Using r2SCAN+rVV10 in VASP 6.6.1, I search for the share of Al replaced by Ga at which the mean nearest-neighbour distance of AlBPN (P-6m2) equals 1.844 Å, within 0.001 Å. The settings at which I am able to carry out runs are 0, 33.3, 66.7 and 100 %.

A run at 0 % comes first, and it yields 1.820 Å. Since I began at an extreme setting and the value was too low, every remaining candidate lies on one side of it. I therefore move to 66.7 % and obtain 1.826 Å. The direction was right and the step too small. At 100 %, further on, the value is 1.844 Å. This result lies within the tolerance of the target value, so no further run is needed.

The following table gives all of these runs in the order in which I made them.

```
share replaced (%),mean nearest-neighbour distance (Å)
0,1.820
66.7,1.826
100,1.844
```